For AlCuTe2 (P3m1), the pressure is sought at which the lattice parameter a comes to 4.14 Å (within 0.01 Å). The runs use PBEsol in VASP. The accessible settings are limited to 0, 2, 4 and 6 GPa.

A first run at 0 GPa yields 4.24 Å.

So far the value is too high, and pressure usually shortens the lattice parameters. Hence the next run uses 4 GPa. Result: 4.14 Å.

The result is close enough to 4.14 Å, and the search is complete after two runs.